Our task is to locate the biaxial strain in the (001) plane that brings the density of KMgSb (P4/nmm) to 3.222 g/cm³, within 0.006 g/cm³, by means of PET-OMat-S calculations in UPET. The search is restricted to the settings at which runs can be performed, namely -3, -2, -1 and 0 %.

At 0 %, the initial run gives 3.142 g/cm³. As the value found so far is too low and stretching a crystal usually lowers its density, the search continues with −2 %. The result at this setting is 3.221 g/cm³. The result therefore meets the target within the tolerance. In total, two runs were needed.